At which biaxial strain in the (0001) plane does the band gap of WMoSeS3 (P3m1) come to 1.296 eV, within 0.010 eV? Calculations with GFN1-xTB in tblite are used to answer this. Calculations are available only at the following settings: -0.5, 0, +0.5 and +1 %.

At +0.5 %, the first run yields 1.198 eV. This is below the target, and a single run does not show which way to go, so a second run is made at 0 %. It gives 1.294 eV. This is within the tolerance, and the search was stopped after two runs.